# Finding the biaxial strain in its plane that gives IrO2 (single layer) a chosen minimum optical phonon frequency

The question is which biaxial strain in its plane brings the minimum optical phonon frequency of IrO2 (single layer) to 418 cm⁻¹, within 1 cm⁻¹. Runs with r2SCAN in VASP 6.6.1 are used to find it. Each calculation must use one of the settings 0, +0.5, +1 and +2 %. Settings outside this list are not available.

The initial setting is 0 %. It gives 422 cm⁻¹.

The first run was made at an extreme setting. Its result was too high. This left only the settings on one side as candidates. The next choice was +0.5 %, which gave 421 cm⁻¹.

The last two runs suggest, by a linear estimate, a setting of about +2.00 %. The closest available one is +2 %. It gives 414 cm⁻¹.

A linear estimate from the last two results points to about +1.14 %. The run at +1 %, the closest available setting, gives 418 cm⁻¹.

This result lies within the tolerance, so the search ends here.